We want the biaxial strain in the (001) plane at which TaAl5CuMo (P4/mmm) has a density of 6.673 g/cm³, with a tolerance of 0.020 g/cm³. Each run is an r2SCAN calculation in GPAW. Only the following settings can be used in a run: -3, -2, -1 and 0 %.

The first run, at 0 %, gives 6.560 g/cm³. At this point the result is too low. It is known that stretching a crystal usually lowers its density. Applying this, the next setting is -2 %, and the run gives 6.768 g/cm³.

A straight line through the last two runs reaches the target at about -1.1 %. The nearest available setting is -1 %, and it gives 6.662 g/cm³. The value is close enough to the target of 6.673 g/cm³, so no further run is needed.